For HfSnSe2S2 (P3m1), the minimum direct gap is to reach 1.60 eV, within 0.01 eV. The strain along [11-20] under uniaxial stress needed for this is found with r2SCAN+D3(BJ) calculations in the unnamed code. The available runs are limited to -2.25, -1.5, -0.75 and 0 %.

The search starts at 0 %. This gives 1.71 eV. Too high a result at the end of the range leaves only one direction open. The first run gave such a result. The next run therefore uses -0.75 %. It yields 1.69 eV. This is closer, but still short of the target. The next run goes on to -1.5 %. It gives 1.65 eV. By a linear estimate from the last two runs, the target lies at about -2.44 %. The next run is at -2.25 %, the closest setting. It gives 1.61 eV. This is within the tolerance. The search ends here.